### Finding the strain along [11-20] under uniaxial stress that gives Ca3Zn6BiAs3P2 (P31m) a chosen mean nearest-neighbour distance

Calculations with PBE in VASP are used to find the strain along [11-20] under uniaxial stress at which Ca3Zn6BiAs3P2 (P31m) has a mean nearest-neighbour distance of 2.5929 Å. A deviation of up to 0.0010 Å is accepted. The search is limited to the settings -1.6, -0.8, 0, +0.8 and +1.6 %, since runs are possible there and nowhere else.

The first setting is 0 %, and it gives 2.6006 Å. So far the result is too high. It is known that stretching a crystal usually moves its atoms apart. This points to -0.8 % as the next setting, which gives 2.5925 Å. This result is close enough to the target, so no further run is needed.